**Finding the shear strain between [11-20] and [1-100] that gives KNbO3 (R3m) the mean nearest-neighbour distance we want**

For KNbO3 (R3m), we look for the shear strain between [11-20] and [1-100] that brings the mean nearest-neighbour distance to 2.0884 Å, within 0.0006 Å. Each run uses optB86b-vdW in VASP. The runs are limited to 0, +1.5, +3 and +4.5 %, and nothing in between.

We start at 0 % and get 2.0997 Å. Starting at an end of the range, we get a value that is too high. That leaves one direction to search in. +1.5 % comes next and gives 2.0942 Å.

A straight line through the last two runs hits the target at about +3.1 %. The nearest setting we can use is +3 %, and it gives 2.0914 Å. If we draw a straight line through the last two points, it reaches the target near +4.6 %. We run the closest available setting, +4.5 %, and get 2.0882 Å. That falls inside the tolerance around the target, and we are done after four runs.